Search for a target effective hole mass among crystals of space group P-3m1

Out of 13 crystals of space group P-3m1, the search looks for one with an effective hole mass of 1.19 mₑ ± 0.06 mₑ. Each candidate is calculated in turn with PBEsol in the unnamed code.

The minimum direct gap of each candidate is known from earlier calculations and is listed below.

\begin{tabular}{lr}
\hline
candidate & minimum direct gap (eV) \\
\hline
LaScAl2O6 & 3.883 \\
Hf3SnPb2O9 & 2.111 \\
Zr3SnPb2O9 & 2.158 \\
HfTiO4 & 3.564 \\
Hf2GeO6 & 2.248 \\
Ti3SnPb2O9 & 1.328 \\
MgZnO2 & 1.919 \\
LaAl2BiO6 & 2.483 \\
Cs3Bi2Br9 & 2.408 \\
Sr2MgS3 & 3.050 \\
AlGa2InO6 & 2.226 \\
CdPb2SeS2 & 0.653 \\
SrCa2F6 & 7.211 \\
\hline
\end{tabular}

Among crystals of space group P-3m1, a larger minimum direct gap has mostly gone with a larger effective hole mass in earlier results, and the search uses this as a guide.

1. LaScAl2O6 is taken first. Its effective hole mass comes out as 1.67 mₑ.
2. To bring the result down, a crystal with a smaller minimum direct gap is chosen, namely LaAl2BiO6 at 2.483 eV, and it yields 1.91 mₑ.
3. LaAl2BiO6 moved the result away from the target, showing that the minimum direct gap is not all that matters. As the result exceeds the target, the next candidate should have a smaller minimum direct gap. CdPb2SeS2, with 0.653 eV, yields 0.49 mₑ.
4. A straight line through the last two results puts the target at a minimum direct gap of about 1.555 eV. Of the remaining candidates, Ti3SnPb2O9 comes nearest (1.328 eV) and gives 0.40 mₑ.
5. Contrary to the tendency assumed, Ti3SnPb2O9 gives a result further from the target. Other factors besides the minimum direct gap evidently play a part. Since the result is below target, Cs3Bi2Br9 is chosen for its larger minimum direct gap of 2.408 eV. It gives 1.23 mₑ.

The result is close enough to 1.19 mₑ, so this is the crystal that was looked for. The search took five runs.